r2SCAN calculations in VASP are run one candidate at a time to find which of 12 crystals that contain cerium has a net spin moment per atom of 0.35 μB, within 0.03 μB. Structures used here come from an earlier relaxation with PBEsol. For the candidates, earlier calculations provide the density of states near the Fermi level listed here.

```
candidate   structure  DOS within 0.2 eV of the Fermi level (states/eV per atom)
CeGa3B3           R3m                                                       0.71
Ce2CuS4        I4/mmm                                                       0.98
CePt             Cmcm                                                       2.57
Ce3Ga      Cu3Au type                                                       1.78
CeAl4          I4/mmm                                                       1.36
CeCoSi         P4/nmm                                                       1.01
Ce3Tl      Cu3Au type                                                       1.74
Ce3Sn      Cu3Au type                                                       1.88
CeIr3B          Pm-3m                                                       1.12
CeGa2Pd2       P4/nmm                                                       0.85
CeHgSn         P6_3mc                                                       1.75
CeLuMgGe2        Cmmm                                                       0.81
```

The choice is guided by earlier results for crystals that contain cerium: those with a higher density of states near the Fermi level mostly have a larger net spin moment per atom. The first candidate is CeCoSi, with a net spin moment per atom of 0.42 μB. CeGa2Pd2 follows, as its density of states near the Fermi level of 0.85 states/eV per atom is lower and the last result was too high. The result is 0.20 μB. The last two results, joined by a straight line, suggest a density of states near the Fermi level near 0.96 states/eV per atom. Next is Ce2CuS4 (0.98 states/eV per atom), the closest remaining, with 0.24 μB. After three runs, no crystal matching the target of 0.35 μB was found. The results and the search rule place the required density of states near the Fermi level between 0.98 states/eV per atom and 1.01 states/eV per atom. No remaining candidate lies in this interval. Closest so far: CeCoSi, with 0.42 μB.